### The minimum optical phonon frequency of TiAl (WC type) as a function of biaxial strain in the (11-20) plane

For TiAl (WC type), which biaxial strain in the (11-20) plane brings the minimum optical phonon frequency to 100 cm⁻¹, give or take 1 cm⁻¹? We find out by running EAM in LAMMPS. Calculations can be done at -1.6, -0.8, 0 and +0.8 % and at no other settings.

We start at 0 % and get 87 cm⁻¹. The value is too low, and one run alone does not show the direction, so we add a run at −1.6 %. Result: 100 cm⁻¹. This lands close enough to 100 cm⁻¹, and we stop.